I want to find which of the 8 crystals of space group Cm reaches a density of 4.961 g/cm³, within 0.200 g/cm³. To answer this I calculate one candidate at a time with r2SCAN in GPAW.

The table below gives the known mean atomic mass of each candidate.

<table>
<tr><th>candidate</th><th>mean atomic mass (u)</th></tr>
<tr><td>CaMg2CdO4</td><td>33</td></tr>
<tr><td>Al5Ga3As7P</td><td>56</td></tr>
<tr><td>Hg2TeS</td><td>140</td></tr>
<tr><td>Si7GeC6</td><td>24</td></tr>
<tr><td>GeSn2Pb3</td><td>155</td></tr>
<tr><td>AlGa2As3</td><td>65</td></tr>
<tr><td>Cd3Te2S</td><td>104</td></tr>
<tr><td>TaNb4VC2N4</td><td>57</td></tr>
</table>

Earlier results for crystals of space group Cm show that those with a higher mean atomic mass mostly have a higher density. I used this to guide the choice.

The first candidate is Al5Ga3As7P, with a density of 4.126 g/cm³.

Below the target, so next comes AlGa2As3, whose mean atomic mass is higher at 65 u. It gives 4.724 g/cm³.

Since the result is below the target, I picked a crystal with a higher mean atomic mass: Cd3Te2S, at 104 u. It gives 5.490 g/cm³.

After three runs, I have no candidate to propose. The results and the rule I followed point to a mean atomic mass between 65 u and 104 u for the wanted crystal, yet every untried candidate lies outside that range. Of the crystals computed, AlGa2As3 came closest, with 4.724 g/cm³.